Task: which of 9 crystals with the half-Heusler structure has an elastic constant C12 of 56 GPa, within 3 GPa? We calculate the elastic constant C12 with PBEsol in VASP, one candidate at a time.

The table below shows the mean nearest-neighbour distance for each candidate. These values come from earlier calculations.

```
candidate  mean nearest-neighbour distance (Å)
ZrPtGe                                   2.656
NbGaPt                                   2.595
NbTlPt                                   2.705
NbInPt                                   2.683
CaAuAs                                   2.809
VNiP                                     2.329
ZrAlAu                                   2.707
MgNiP                                    2.402
ScPdSn                                   2.739
```

Which candidate comes next? For crystals with the half-Heusler structure, earlier results help. A larger mean nearest-neighbour distance there mostly means a lower elastic constant C12.

Candidate 1 is NbInPt. We get an elastic constant C12 of 130 GPa.

The result is too high. Next comes a crystal with a larger mean nearest-neighbour distance. We take CaAuAs (2.809 Å) and get 56 GPa.

This matches the target of 56 GPa. The search ends here.